# Finding the pressure at which GaBP2 (P-4m2) attains a target mean nearest-neighbour distance

The question here is at which pressure the mean nearest-neighbour distance of GaBP2 (P-4m2) reaches 2.113 Å, within 0.001 Å. I answered it with PET-OMat-S calculations in UPET. Only a fixed set of settings could be run, namely 0, 1.5, 3 and 4.5 GPa.

The starting point was 0 GPa, where the value came out as 2.122 Å.
The last result was too high, and because pressure usually brings the atoms closer together, the following run used 3 GPa. It returned 2.103 Å.
According to a linear estimate, the target lies at about 1.4 GPa. The run at 1.5 GPa, as close to this as the settings allow, gave 2.112 Å.
Since this value lies within the tolerance, no further runs were needed, and the search took three runs in total.